The task is to find which of 16 crystals that contain tin has a volume per atom of 31.027 Å³, within 0.800 Å³. The volume per atom is calculated for one candidate at a time with SevenNet-l3i5 in SevenNet 0.13.0. Candidates and their known mean atomic masses:

\begin{tabular}{lrr}
\hline
candidate & structure & mean atomic mass (u) \\
\hline
Cu2HgSnTe4 & Fmm2 & 119.60 \\
Zr2SnPbO6 & Pmm2 & 60.44 \\
SnS2 & P6\_222 & 60.94 \\
GeSnS2 & P4/mmm & 63.86 \\
Ag3Sn & Pmmn & 110.58 \\
SrHf2SnO6 & P4/mmm & 65.93 \\
AuSn4 & Ccce & 134.36 \\
Si4SnC5 & R3m & 29.11 \\
MgAg2SnS4 & Ama2 & 60.87 \\
GeSnTe2 & P2/m & 111.63 \\
ScTaSn2O6 & Pmm2 & 55.93 \\
Ni3PtSiSn & P3m1 & 86.33 \\
SrSnO3 & cubic perovskite & 50.87 \\
TiSn3Se4S4 & C2/m & 70.68 \\
HfGe2SnO8 & I-4 & 47.54 \\
SiGeSn2O8 & Imm2 & 38.84 \\
\hline
\end{tabular}

Earlier results for crystals that contain tin show that those with a higher mean atomic mass mostly have a larger volume per atom. This guides the choice of candidates. First run: HfGe2SnO8, with a volume per atom of 10.692 Å³. Since the value is below the target, Cu2HgSnTe4 is chosen next for its higher mean atomic mass of 119.60 u. It yields 31.199 Å³. The result matches the target, which identifies this crystal as the one sought and ends the search.